**A search among crystals that contain cobalt for a chosen volume per atom**

In this section, 11 crystals that contain cobalt were searched for one with a volume per atom of 25.8 Å³ to within 0.6 Å³. The runs were made one after another with PBE in VASP. The values of the mean atomic mass, known in advance for each candidate, are collected below.

```
candidate	mean atomic mass (u)
Fe4Co3Pd (Cmmm)	63.32
Y5CoSn3 (P6_3/mcm)	95.51
Er5CoSn3 (P6_3/mcm)	139.04
KZn6In3Co2 (P6/mmm)	74.48
Co3AsC (Cmcm)	52.75
Nd5Er3Ga3Co (P6_3mc)	124.26
VCo2NiSi2 (Pmc2_1)	47.28
CoNi3Si2 (P-3m1)	48.53
Co3RhSi4 (R3)	49.01
Ta4Co7P6 (Im-3m)	77.77
Y2Fe3Co4B3 (P6/mmm)	51.13
```

The selection was guided by earlier results for crystals that contain cobalt, in which the volume per atom was mostly larger where the mean atomic mass was higher. A first calculation, for CoNi3Si2, gave a volume per atom of 10.9 Å³. As the value was below the target, Nd5Er3Ga3Co was calculated next, having a higher mean atomic mass, 124.26 u. It gave 26.8 Å³. Too high a value led to Y5CoSn3, whose mean atomic mass of 95.51 u was lower. The calculation gave 26.2 Å³. This result met the target of 25.8 Å³ within the tolerance, so the crystal sought had been identified after three runs.